# On the biaxial strain in the (110) plane needed for a given density in MnFeNi6 (P4/mmm)

To find the biaxial strain in the (110) plane that brings the density of MnFeNi6 (P4/mmm) to 8.26 g/cm³ within 0.03 g/cm³, runs with MEAM in LAMMPS 22 Jul 2025 are made at several settings. Runs could be performed at -2.4, -1.2, 0, +1.2 and +2.4 % and at no other settings.

A first calculation at 0 % gives 8.53 g/cm³.

The value so far was too high. Since stretching a crystal usually lowers its density, the next run moved to +1.2 %, which gave 8.40 g/cm³.

The last two runs, joined by a straight line, point to about +2.5 %. The closest available setting, +2.4 %, gives 8.27 g/cm³.

That result is within the tolerance, and no further runs were needed.